# Screening crystals of space group R3m for a target minimum direct gap

Among 11 crystals of space group R3m, I look for one whose minimum direct gap is 0.649 eV within 0.030 eV. Each candidate gets its own LDA calculation in SIESTA. I start from the known mean atomic mass of the candidates, listed here.

| candidate | mean atomic mass (u) |
|---|---|
| Y3Sc3InN7 | 44 |
| Mg2SeS | 40 |
| MoO2 | 43 |
| ZnTe | 96 |
| Mg2Zn3TeS4 | 50 |
| GaAlAs2 | 62 |
| MgCdTeS | 74 |
| InCdPS | 73 |
| ZnInPTe | 85 |
| TiSiC2 | 25 |
| MgSnSeS | 64 |

In earlier results for crystals of space group R3m, the minimum direct gap mostly went down when the mean atomic mass went up. This guides the search.

For ZnInPTe, the first candidate, the minimum direct gap comes out as 0.516 eV.

The result is below the target. Next is MgCdTeS, with a lower mean atomic mass of 74 u, which gives 0.596 eV.

A straight line through the last two results puts the target at a mean atomic mass of about 67 u. Of the candidates left, MgSnSeS comes nearest, with 64 u, and it gives 0.663 eV.

This crystal meets the target, and I end the search.